This search targets a volume per atom of 24.305 Å³, within 0.010 Å³, for GaIn3Se4 (Cmmm). The variable is the strain along [001] under uniaxial stress, and r2SCAN calculations in the unnamed plane-wave code supply each value. We restrict the runs to -1.5, 0, +1.5 and +3 %, and no intermediate settings are computed.

A first run at 0 % returns 24.423 Å³. The current result is too high, and stretching a crystal usually gives it more volume. The next run therefore uses −1.5 % and yields 24.309 Å³. The value now falls within the tolerance, which ends the search after two runs.